## Matching a target band gap within crystals of space group R3

We are looking for a crystal among 10 crystals of space group R3 with a band gap of 0.71 eV, give or take 0.10 eV. Each candidate is calculated in turn with SCAN in GPAW. We relaxed the structures with PBE first and then ran the calculations on them. We already have the mean atomic mass for each candidate, so we list it here:

```
candidate,mean atomic mass (u)
AlFeBi2O6,59.7
GaIn3S6,60.7
Al2GaInO6,33.5
YScAlInO6,37.2
Al3GaS6,34.3
NaLiTaNbSe6,77.8
Mg2GeSnO6,33.6
Ga3InO6,42.0
ScAlGaInO6,35.2
Sc2AlGaO6,28.3
```

For crystals of space group R3, earlier results suggest that the mean atomic mass and the band gap tend to move in opposite directions: a higher mean atomic mass mostly means a smaller band gap. That guides which candidate to try.

1. The first candidate is Al3GaS6, and its band gap comes out as 2.19 eV.
2. Too high, so the next candidate should have a higher mean atomic mass. We take AlFeBi2O6 (59.7 u) and get 1.81 eV.
3. That is too high, so we pick a crystal with a higher mean atomic mass next: NaLiTaNbSe6, whose mean atomic mass is 77.8 u. It gives 0.73 eV.

This is close enough to the target of 0.71 eV, so the search ends with this crystal after three runs.